# Pressure required for a chosen lattice parameter a in ZrTiSi2 (Pmn2_1)

The aim is to find the pressure at which ZrTiSi2 (Pmn2_1) has a lattice parameter a of 3.7091 Å to within 0.0030 Å, using PBE in VASP 6.6.1. We can carry out calculations at 0, 2.5, 5 and 7.5 GPa, and at no other settings.

Starting at 0 GPa, we obtain 3.7288 Å.

The value so far is too high. Since pressure usually shortens the lattice parameters, the next run uses 2.5 GPa, which gives 3.7094 Å. That meets the tolerance, and the search finishes after two runs.